We want the Debye temperature of InP (zinc blende) to come to 399 K, give or take 7 K, by changing the share of In replaced by Ga. Each run is a calculation with LDA in CP2K 2026.2. Only the following settings are available for runs: 0, 25, 50, 75 and 100 %.

The run at 50 % comes first and gives 359 K. The first value lies below the target. To learn which way to move, we add a run at 0 %, giving 301 K. A straight line through the last two runs reaches the target at about 84 %. The nearest available setting is 75 %, which gives 397 K. Since this is within the tolerance, the search is finished after three runs.

The runs discussed so far are summarised below, in the sequence in which they were performed.

```
share replaced (%)  elastic Debye temperature (K)
50                                            359
0                                             301
75                                            397
```